We want the pressure at which the shortest interatomic distance of W (diamond) comes to 2.444 Å, give or take 0.002 Å, and we are finding it with PBEsol in the unnamed code. Runs are only possible at -2, -1, 0, 0.3, 0.7, 1.5, 3, 5, 7.5 and 10 GPa.

At 0 GPa, the starting point, the result is 2.492 Å. So far the result is too high. Since pressure usually brings the atoms closer together, we moved to 1.5 GPa next, and that gave 2.483 Å. A straight line through the last two runs reaches the target at about 8.00 GPa. The nearest setting we can use is 7.5 GPa, which gives 2.449 Å. The last step helped but did not reach the target, so we continued to 10 GPa. The result is 2.437 Å. Between the neighbouring settings 7.5 GPa and 10 GPa lies the target of 2.444 Å, and neither result lands within the tolerance. The nearest is 7.5 GPa at 2.449 Å. For reference, a straight line through both results hits 2.444 Å at about 8.54 GPa.